This entry searches 12 films that contain oxygen for one with a band gap of 3.937 eV, within 0.200 eV. Candidates are calculated one by one with PBE in CP2K. The table below gives the mean nearest-neighbour distance of every candidate. These values come from earlier calculations.

```
candidate,crystal structure,film,mean nearest-neighbour distance (Å)
HfTaO4(11-20),R-3m,5.3 Å,2.0625
WMoO4(010),Cmmm,10.5 Å,1.9550
TiO2(010),Pnma,5.6 Å,1.8224
CaTiTeO2(11-20),P3m1,7.3 Å,2.1108
RhO2(001),rutile,4.7 Å,1.9078
Y2Te2O(11-20),P-6m2,4.0 Å,2.6065
YTaO4(100),I-4m2,4.0 Å,1.9540
ZrGeO4(001),I4_1/a,7.9 Å,1.8565
IrO2(100),–,"11 Å, O at the surface",1.9673
LaTi2TaO8(100),I-4m2,10.6 Å,1.8727
SiO2(0001),P3_221,10.9 Å,1.6034
WO2(110),P4_2/mnm,7.0 Å,1.9469
```

For films that contain oxygen, earlier results indicate that the band gap is mostly smaller where the mean nearest-neighbour distance is larger. The search uses this to decide which candidate to try. Run 1 is ZrGeO4(001). Its band gap comes out as 3.577 eV. The result is below the target. TiO2(010) has a smaller mean nearest-neighbour distance (1.8224 Å) and is tried next. It gives 3.375 eV. For TiO2(010), the value moved the wrong way. The mean nearest-neighbour distance is not the only factor. The search goes on. Since the value is too low, the next candidate should have a smaller mean nearest-neighbour distance. We chose SiO2(0001), with 1.6034 Å, and found 3.960 eV. That matches 3.937 eV. Search done after three runs.